At which biaxial strain in the (0001) plane does the density of Hg6TeSe3S2 (P3m1) come to 8.284 g/cm³, within 0.020 g/cm³? Calculations with Stillinger-Weber in LAMMPS answer this. At present, the runs are limited to -2, -1, 0, +1 and +2 %.

The search opens with a run at 0 %, which gives 8.104 g/cm³. So far the result is too low, and stretching a crystal usually lowers its density. This points to -1 % as the next setting. It gives 8.193 g/cm³. Drawing a straight line through the last two results puts the target near -2.0 %. The closest setting on offer, -2 %, gives 8.284 g/cm³. This is within the tolerance, so the search ends here.